### Crystals of space group P6_3/mmc: selection of a candidate by maximum zone-centre phonon frequency without LO shift

This search examines 14 crystals of space group P6_3/mmc for a maximum zone-centre phonon frequency without LO shift of 815.13 cm⁻¹, with a tolerance of 50.00 cm⁻¹. Each candidate is calculated individually with PBE, using VASP 6.6.1.

Earlier calculations provide the volume per atom for every candidate, as given in the following table.

```
candidate,volume per atom (Å³)
Re,14.929
RbCl,46.075
K2CO3,17.246
NaNbS2,18.073
ScInO3,13.234
InAgO2,15.363
LiAgF2,11.474
Mn3Ir,11.677
Na2InSn,29.799
CaReH9,8.361
SrGa2P2,22.902
AlAuO2,11.470
AlAgO2,11.371
AlCuO2,10.261
```

Since earlier results for crystals of space group P6_3/mmc show a lower maximum zone-centre phonon frequency without LO shift mostly where the volume per atom is larger, the candidates are chosen with this in view. Starting with Re, one obtains a maximum zone-centre phonon frequency without LO shift of 171.45 cm⁻¹. This is too low, so a crystal with a smaller volume per atom is taken next. The choice is CaReH9, with a volume per atom of 8.361 Å³, and it gives 2120.06 cm⁻¹. A linear estimate from the last two results places the target near a volume per atom of 12.759 Å³. The nearest remaining candidate is ScInO3, with 13.234 Å³, which yields 612.36 cm⁻¹. A straight line through the last two results puts the target at a volume per atom of about 12.579 Å³. Of the remaining candidates, Mn3Ir comes closest, at 11.677 Å³, and gives 291.96 cm⁻¹. Contrary to expectation, the result for Mn3Ir moves away from the target. Since the volume per atom does not account for everything, the search is continued. Since the result is too low, the search moves to a smaller volume per atom. The candidate AlCuO2, whose volume per atom is 10.261 Å³, gives 811.75 cm⁻¹. The search among the crystals is therefore complete, with this crystal meeting the target of 815.13 cm⁻¹.